Crystals of three elements: search by mean nearest-neighbour distance

The task is to find, among 12 crystals of three elements, one with a mean nearest-neighbour distance within 0.04 Å of 1.97 Å. Each candidate requires a separate vdW-DF-cx calculation in SIESTA 5.4.2.

The mean atomic mass of each candidate is already known and is listed below.

```
candidate     structure  mean atomic mass (u)
AlIn2N3           P-3m1                  49.8
ZrTaSi2          Pmn2_1                  82.1
Co2SiGe            P2_1                  54.6
ScPdSb     half-Heusler                  91.0
AgSi2P3            Imm2                  42.8
Ti2GeO6            C222                  29.4
AlInO3           I4/mcm                  38.0
GaInSe2           P-6m2                  85.6
AlBN2              Amm2                  16.5
GeSnO4           P2_1/c                  42.6
VMoC               P2/m                  53.0
NiCuSn8            C222                 107.2
```

Among crystals of three elements, a higher mean atomic mass has in earlier results mostly gone with a larger mean nearest-neighbour distance. The choice of candidates follows this rule. NiCuSn8 is calculated first. Its mean nearest-neighbour distance is 2.73 Å. Since the value lies above the target, VMoC is chosen for its lower mean atomic mass of 53.0 u. It yields 2.05 Å. A straight line through the last two results puts the target at a mean atomic mass of about 46.6 u. Of the crystals left, AlIn2N3 comes nearest, with 49.8 u, and gives 2.22 Å. Contrary to the guide, AlIn2N3 moves the result away from the target. The mean atomic mass is therefore not the only factor, and the search goes on. Since the value lies above the target, Ti2GeO6 is chosen for its lower mean atomic mass of 29.4 u. It yields 1.78 Å. A linear estimate gives about 38.2 u for the mean atomic mass required. Among the candidates not yet calculated, AlInO3 is closest at 38.0 u. Its result is 1.95 Å. This crystal is the one sought, and the search ends after five runs.